Which of 14 crystals of space group Pm that contain oxygen has a volume per atom of 14.6 Å³, within 0.3 Å³? The volume per atom is calculated with MACE-MPA-0 in MACE, one candidate at a time.

The mean atomic mass of every candidate is known beforehand:

```
candidate     mean atomic mass (u)
Mg2ZnCdO4                    36.30
Sc2AlGaCd2O8                 38.53
Si2GeSnO8                    31.29
ZrTi2GeO8                    32.30
MgZn7O8                      38.12
Ta2NbAsO10                   49.27
Be3CdO4                      25.43
Hf2TiSiO8                    46.74
TaNb2PO10                    39.84
Zn2Al2GaInO8                 35.52
ZrTi2Pb3O9                   63.50
K2Y2S3O                      46.02
Cu2H2SO                      29.53
BaSn2PbO6                    67.79
```

Among crystals of space group Pm that contain oxygen, a higher mean atomic mass mostly goes with a larger volume per atom, according to earlier results. The search uses this as a guide.

First comes Hf2TiSiO8, with a volume per atom of 11.5 Å³.

Since the value is too low, ZrTi2Pb3O9 is chosen next for its higher mean atomic mass, 63.50 u. It gives 14.8 Å³.

This is the crystal the search was aiming for.